### Searching crystals that contain palladium for a target formation energy

Which of 11 crystals that contain palladium has a formation energy of -0.4500 eV/atom, within 0.0300 eV/atom? To find out, we calculate the formation energy with PBEsol in VASP for one candidate after another.

The table below lists the volume per atom of each candidate, taken from earlier calculations.

| candidate | structure | volume per atom (Å³) |
|---|---|---|
| HfZnCdPd | Pmmm | 17.229 |
| LiHfAlPd | F-43m | 15.310 |
| CuAg2AuPd2Sn2 | Pm | 16.812 |
| FePdB | Ima2 | 10.297 |
| NiCuPdSn | Pmm2 | 14.039 |
| In3Pd | I4/mmm | 20.574 |
| Zr2PdSb3 | P-4m2 | 21.814 |
| FeNi2Pd2Pt | C2 | 12.966 |
| Co2Ni3Pd | P3m1 | 11.229 |
| La2Zn3Ni2Pd2Ge3 | P-3m1 | 17.071 |
| Fe3Co3Ni4Pd2 | Cm | 11.396 |

In earlier results for crystals that contain palladium, the formation energy was mostly lower when the volume per atom was larger. The next candidate is chosen with this in mind.

We start with FePdB. Its formation energy is -0.1100 eV/atom. The value is too high, which points to a larger volume per atom. The next choice, LiHfAlPd at 15.310 Å³, yields -0.6230 eV/atom. The last two results, joined by a straight line, suggest a volume per atom of about 13.619 Å³. Among those left, NiCuPdSn (14.039 Å³) is closest. The result is -0.2391 eV/atom. The search ends here without a match. Judging by the results so far and the rule that guided the search, the crystal we are looking for should have a volume per atom between 14.039 Å³ and 15.310 Å³, but none of the candidates not yet computed falls in that range. The closest result came from LiHfAlPd, at -0.6230 eV/atom.